# Matching a set minimum direct gap among crystals that contain bismuth

Goal: find which of 10 crystals that contain bismuth has a minimum direct gap of 1.69 eV, within 0.09 eV. The minimum direct gap is calculated for one candidate at a time with LDA in VASP. These calculations use structures previously relaxed with r2SCAN.

Known mean atomic mass of each candidate:

\begin{tabular}{lrr}
\hline
candidate & structure & mean atomic mass (u) \\
\hline
NaHf2BiO6 & R3 & 68.49 \\
BiVO4 & I4\_1/a & 53.99 \\
BiPO4 & Cmcm & 50.66 \\
NbVBi2O8 & I-4m2 & 57.48 \\
KBiS2 & R-3m & 78.05 \\
BaSrBi2O6 & Cm & 73.89 \\
NaMnBi & P4/nmm & 95.64 \\
K2BiSbO4 & C2 & 59.12 \\
BiO2 & C2/c & 80.33 \\
LiBiO3 & R-3 & 52.78 \\
\hline
\end{tabular}

Guide for the choice: in earlier results for crystals that contain bismuth, mean atomic mass and minimum direct gap mostly move in opposite directions, a higher mean atomic mass with a smaller minimum direct gap.

A first calculation for BiPO4 gives 4.01 eV.

That is too high, so the next candidate should have a higher mean atomic mass: BiO2, with 80.33 u, which gives 1.36 eV.

A straight line through the last two results puts the target at a mean atomic mass of about 76.64 u. Of those left, KBiS2 comes nearest (78.05 u) and gives 1.63 eV.

This is the crystal sought, and the search ends.